# Selecting from elemental crystals by Fermi velocity

The question is which of 10 elemental crystals reaches a Fermi velocity of 13.05 ×10⁵ m/s, with a tolerance of 0.50 ×10⁵ m/s. rVV10 calculations in VASP test one candidate at a time. The following values of mean nearest-neighbour distance for the candidates come from earlier calculations.

```
candidate    mean nearest-neighbour distance (Å)
Ta (P6/mmm)                                2.756
Al (fcc)                                   2.850
Al (hcp)                                   2.834
Au (fcc)                                   2.977
Te (Pm-3m)                                 3.242
Re (fcc)                                   2.794
Ni (fcc)                                   2.501
Ti (P6/mmm)                                2.707
Ag (hcp)                                   2.948
Ag (fcc)                                   2.950
```

Within elemental crystals, mean nearest-neighbour distance and Fermi velocity mostly rise together in earlier results, with a larger mean nearest-neighbour distance giving a higher Fermi velocity. This guides which candidate comes next.

The first calculation, for Re, gives 7.03 ×10⁵ m/s. The result is too low. Next is Au, whose mean nearest-neighbour distance is larger at 2.977 Å, and it gives 13.06 ×10⁵ m/s. This crystal is the one that was looked for, so the search ends here.